The aim is a work function of 4.383 eV for YCl (single layer), within 0.020 eV, and the setting to vary is the share of Cl replaced by I. Each run is a PBEsol calculation in GPAW. Keep in mind that the only settings I am able to compute are 0, 33.3, 66.7 and 100 %.

The first run, at 0 %, gives 4.740 eV. My first run used a setting at one end of the range, and the value came out too high. That leaves settings on one side only, so I try 33.3 % next, which gives 4.570 eV. A linear estimate based on the last two runs points to about 70 %. At 66.7 %, the nearest available setting, the result is 4.456 eV. If the value changed linearly, the target would be reached at about 88 %. The closest available setting is 100 %. It gives 4.396 eV. This is near enough to 4.383 eV, and the search is finished.

The table below lists all the runs I have just described, in the order in which I made them.

```
share replaced (%)  work function (eV)
0                                4.740
33.3                             4.570
66.7                             4.456
100                              4.396
```